For 8 crystals of four elements, the effective hole mass is not yet known. The crystal that reaches 1.5 mₑ, within 0.1 mₑ, is located by calculating the candidates successively with PBE in VASP.

The table below gives, for each candidate, the band gap obtained in earlier calculations.

| candidate | band gap (eV) |
|---|---|
| BaLaInO4 (I4mm) | 2.91 |
| Bi2Sb2Te5Se (Pm) | 0.45 |
| Cd8Te3Se2S3 (Pm) | 0.38 |
| CsRb3ICl3 (Pm-3m) | 4.38 |
| Al3GaSb2As2 (Fmm2) | 0.49 |
| CaLaAlO4 (I4mm) | 3.05 |
| TaNbV2O10 (Amm2) | 1.48 |
| Al5Ga3SbP7 (Cm) | 0.51 |

Within crystals of four elements, earlier calculations show that a larger effective hole mass mostly accompanies a larger band gap. Candidates are chosen with this in mind. The first candidate is Bi2Sb2Te5Se, for which the effective hole mass comes out as 0.3 mₑ. As the result falls short of the target, the next candidate should have a larger band gap. CaLaAlO4, with 3.05 eV, gives 1.4 mₑ. Its value lies within the tolerance, and this crystal is accordingly the one that was sought. The search required two runs.